Films that contain nitrogen: selection by electron affinity

This section searches 8 films that contain nitrogen for one with an electron affinity of 2.65 eV to within 0.09 eV, calculating the electron affinity of each candidate in turn with vdW-DF2 in SIESTA. Structures: relaxed with PBE prior to the calculations reported here. The band gap of each candidate, known from earlier calculations, is listed below.

```
candidate      crystal structure    film  band gap (eV)
BN(10-10)               wurtzite   8.8 Å           4.00
MgSnN2(11-20)               P3m1   6.9 Å           0.48
ScInN2(010)                 C2/m   6.5 Å           0.36
ZnGeN2(11-20)                R3m   4.8 Å           0.49
B2PN(11-20)                  R3m   5.8 Å           1.37
Sc5GaN6(100)                C2/m   6.8 Å           0.78
Ga2PN(11-20)                P3m1   3.6 Å           2.17
MgSiN2(010)               Pna2_1  16.2 Å           3.07
```

In earlier results for films that contain nitrogen, band gap and electron affinity mostly move in opposite directions, with a larger band gap corresponding to a smaller electron affinity. Candidates are chosen accordingly.

ZnGeN2(11-20) is taken first. Result: 5.37 eV.

Since the result exceeds the target, the search turns to BN(10-10), whose band gap is larger, at 4.00 eV. Its result is 2.70 eV.

The search is complete after two runs: BN(10-10) gives 2.70 eV.